## A target surface energy among films with (100) faces that contain copper

Which of 14 films with (100) faces that contain copper reaches a surface energy of 2.80 J/m², within 0.05 J/m², is settled by calculation. With EAM in LAMMPS 22 Jul 2025, the candidates are treated one at a time.

The table below lists the mean nearest-neighbour distance of each candidate, as known from earlier calculations.

```
candidate      crystal structure    film  mean nearest-neighbour distance (Å)
Ni2Cu3(100)                 C2/m  10.8 Å                               2.4869
Al4Cu3(100)                 C2/m   4.4 Å                               2.5216
Al2Cu(100)                I4/mcm   6.1 Å                               2.5212
Al5Cu(100)                  Cmmm   5.9 Å                               2.6326
Al4CuPt(100)                I422  12.3 Å                               2.5967
Cu2Pt(100)                I4/mmm   5.5 Å                               2.5117
Al6Cu(100)                  C2/m  11.2 Å                               2.6188
Co2Cu4Ag(100)               C2/m  15.8 Å                               2.5164
AlCu5(100)                  C2/m  12.7 Å                               2.5481
TiCu(100)                 P4/nmm   6.3 Å                               2.5951
NiCu(100)                   C2/m  13.6 Å                               2.4885
CoNiCuMo(100)              I-4m2   7.2 Å                               2.4895
NiCu6(100)                  C2/m  12.4 Å                               2.5196
CuAu2Pt3(100)               C2/m  17.3 Å                               2.6656
```

The choice is guided by what earlier results show for films with (100) faces that contain copper: a larger mean nearest-neighbour distance usually comes with a lower surface energy. For CoNiCuMo(100), the first candidate, the calculation gives a surface energy of 1.79 J/m². This is too low, so the next candidate should have a smaller mean nearest-neighbour distance: Ni2Cu3(100), with a mean nearest-neighbour distance of 2.4869 Å. It gives 2.80 J/m². This crystal is therefore the one we were looking for.